Take Pb6Te5Se (C2/m). Which biaxial strain in the (100) plane gives it a density of 7.99 g/cm³, to within 0.01 g/cm³? We'll find out by running PBE in Quantum ESPRESSO. We can't pick any setting we like. We can run at -1.2, 0, +1.2 and +2.4 %, and only there.

At +1.2 %, the result is 7.80 g/cm³. That's our starting point. The last value was too low. We know stretching a crystal usually lowers its density. That tells us the side to search. 0 % is next, and it gives 7.89 g/cm³.

Put a straight line through those two points. The target sits at roughly -1.3 %. We run -1.2 %, the nearest setting, and get 7.99 g/cm³. That is inside the tolerance. We end the search after three runs.